Adjusting strain along [001] under uniaxial stress to reach a target mean nearest-neighbour distance in ScTlF4 (P4/mmm)

Target for this search: a mean nearest-neighbour distance of 2.216 Å for ScTlF4 (P4/mmm), within 0.001 Å, set by choosing the strain along [001] under uniaxial stress. The runs are done with PBE in CP2K. Runs are possible only at the following settings: 0, +1, +2 and +3 %.

The first run, at 0 %, gives 2.207 Å.

The value so far is too low. Because stretching a crystal usually moves its atoms apart, the next run uses +2 %, which gives 2.216 Å. Here the result falls within the tolerance around the target 2.216 Å, and the search ends.